This search fixes the biaxial strain in the (10-10) plane for which CdCO3 (R-3c) reaches a density of 4.778 g/cm³, give or take 0.007 g/cm³. Calculations: PBE, VASP 6.6.1. The only settings we can calculate are -1.5, -0.75, 0, +0.75 and +1.5 %.

Starting point 0 %. Result: 4.746 g/cm³.

The value so far is too low. Since stretching a crystal usually lowers its density, the next run moves to -1.5 %, which gives 4.821 g/cm³.

A straight line through the last two runs reaches the target at about -0.64 %. The nearest available setting is -0.75 %, and it gives 4.783 g/cm³.

That lies close enough to 4.778 g/cm³, and the search ends after three runs.